Find one of 8 gallium-doped crystals whose substitution energy is 0.636 eV, within 0.100 eV. You compute the candidates one after another using r2SCAN in the unnamed code.

The table below lists the change in volume per atom of each candidate, taken from earlier calculations.

\begin{tabular}{lrrr}
\hline
candidate & crystal structure & defect & change in volume (\%) \\
\hline
ZnCN2 & I-42d & Ga-doped, cell of 32 atoms & 0.57 \\
SiGe & P2\_1 & Ga-doped, cell of 32 atoms & 0.44 \\
In2Si2O7 & Fd-3m & Ga-doped, cell of 44 atoms & 2.06 \\
ZrHfTi2Si4 & P-1 & Ga-doped, cell of 32 atoms & 0.56 \\
AlAgO2 & R-3m & Ga-doped, cell of 28 atoms & 1.24 \\
TiAl4Mo & Amm2 & Ga-doped, cell of 36 atoms & -0.02 \\
TiAlCo2 & Heusler & Ga-doped, cell of 32 atoms & -0.05 \\
Hf2Ge & I4/mcm & Ga-doped, cell of 24 atoms & 0.27 \\
\hline
\end{tabular}

Among gallium-doped crystals, those with a larger change in volume per atom mostly have a higher substitution energy in earlier results, and this guides our choice. The search begins with Ga-doped ZnCN2. The calculation yields a substitution energy of 3.703 eV. Since the value exceeds the target, Ga-doped TiAlCo2 comes next, with a smaller change in volume per atom of -0.05 %. It gives 0.418 eV. A linear estimate from the last two results points to a change in volume per atom near -0.01 %. The closest remaining candidate is Ga-doped TiAl4Mo (-0.02 %), which yields 0.127 eV. Ga-doped TiAl4Mo goes against the rule of thumb and takes the value further from the target. Clearly the change in volume per atom alone does not decide, and you carry on. To raise the value, you take Ga-doped Hf2Ge, with a larger change in volume per atom (0.27 %), and obtain 0.577 eV. That matches the target of 0.636 eV, and the search ends after four runs.